Calculations with PBE in the unnamed plane-wave code are used to find which of 13 crystals of space group P4mm that contain oxygen has a volume per atom of 31.9 Å³ to within 0.7 Å³, treating one candidate at a time. The mean atomic mass is already known for each candidate and is listed in the following table.

| candidate | mean atomic mass (u) |
|---|---|
| Cd3SnO | 94.39 |
| MgO | 20.15 |
| PbTiO3 | 60.61 |
| Sc2GaBiO2 | 66.77 |
| Ga2Sn2O3 | 60.69 |
| Zn2CdO3 | 48.53 |
| Ba5HfO2 | 112.14 |
| Sn2PbO3 | 82.10 |
| Cd3CuO | 83.36 |
| Sr4Ta2O | 104.05 |
| Li2TaO3 | 40.47 |
| SnPbO2 | 89.48 |
| Cd2SbO2 | 75.72 |

Among crystals of space group P4mm that contain oxygen, earlier results indicate that a higher mean atomic mass mostly goes with a larger volume per atom. The search uses this as a guide.

The first calculation concerns Ga2Sn2O3. Its volume per atom comes out at 20.0 Å³. As the value is too low, a candidate with a higher mean atomic mass is selected, namely Sr4Ta2O, with 104.05 u. Its result is 32.3 Å³. This lies within the tolerance, and the crystal is accordingly the one being looked for.